Selecting one of the films that contain oxygen by its electron affinity

Out of 9 films that contain oxygen we seek one whose electron affinity is 3.487 eV to within 0.100 eV, computing the electron affinity for one candidate at a time with r2SCAN+D3(BJ) in the unnamed code. Earlier calculations give the band gap for every candidate, as the following table shows.

| candidate | crystal structure | film | band gap (eV) |
|---|---|---|---|
| Ag2SeO4(001) | Fddd | 9.4 Å | 1.254 |
| SiGeO4(010) | Cmmm | 12.2 Å | 3.188 |
| LiSbO3(11-20) | R-3 | 10.4 Å | 2.826 |
| GeO2(10-11) | P3_121 | 10.3 Å | 1.419 |
| InGaZnO4(11-20) | R3m | 8.2 Å | 1.911 |
| SrCaO4(100) | I422 | 12.1 Å | 2.929 |
| ScTaO4(010) | P2/c | 17.0 Å | 4.562 |
| LiNbO3(10-11) | R-3 | 17.3 Å | 4.152 |
| ZnGeO3(11-20) | R-3 | 7.5 Å | 2.615 |

In earlier results for films that contain oxygen, those with a larger band gap mostly had a smaller electron affinity. This trend is used to decide which candidate to try next.

We start with ScTaO4(010). Its electron affinity comes out as 2.756 eV.

The value is too low. We move to a smaller band gap and take LiNbO3(10-11) (4.152 eV), which gives 3.550 eV.

The result matches the target of 3.487 eV within the tolerance, and this crystal is the one sought. The search ends after two runs.